### Lattice parameter c of Si3SnC2 (I-4m2) as a function of pressure

Aim: to find the pressure at which the lattice parameter c of Si3SnC2 (I-4m2) reaches 19.6409 Å, within 0.0600 Å. Method: PET-OMat-S calculations in UPET 0.3.1. The available settings are limited to 0, 5, 10 and 20 GPa, and each run uses one of these.

Run 1, at 10 GPa, gives 18.8608 Å. The current result is too low. It is known that pressure usually shortens the lattice parameters, so the search moves to 0 GPa, where the value is 19.6740 Å. The result agrees with the target of 19.6409 Å to within the tolerance, so the search is complete after two runs. Interpolation between runs: exactly 19.6409 Å at about 0.41 GPa.